A wanted minimum direct gap for Ge2Sn2Te3Se (Pm): finding the right biaxial strain in the (001) plane

A value of the biaxial strain in the (001) plane is looked for at which the minimum direct gap of Ge2Sn2Te3Se (Pm) lies within 0.01 eV of 1.00 eV. The calculations are done in GPAW with GLLB-SC. Before these calculations, the crystal structures had been relaxed with r2SCAN+rVV10. It should be kept in mind that runs are possible at -0.5, 0, +0.5 and +1 % and at no other settings.

At 0 %, the first run gives 0.90 eV. Since the value is too low and the right direction is not yet known, a second run is made at +0.5 %. This gives 0.96 eV. If a straight line is drawn through the last two results, the target is reached at about +0.83 %. The run is made at the nearest available setting, +1 %, and gives 0.99 eV. The result is close enough to the target, 1.00 eV, and no further runs are needed. In total, three runs were made.